Problem: at which strain along [1-100] under uniaxial stress does the mean nearest-neighbour distance of Zr3Hf2C5 (R-3m) reach 2.3142 Å, within 0.0010 Å? Calculations with PBEsol in VASP answer this. Runs can be done only at -1.5, -1, -0.5 and 0 %.

Starting at 0 %, the result is 2.3175 Å.

Known from physics: stretching a crystal usually moves its atoms apart. With the current value too high, the search moves to -0.5 % and obtains 2.3115 Å. Conclusion: no setting meets the target. -0.5 % and 0 % are neighbours, and the target of 2.3142 Å falls between their results without either coming within the tolerance. Closest is -0.5 % at 2.3115 Å, and linear interpolation puts the target near -0.27 %.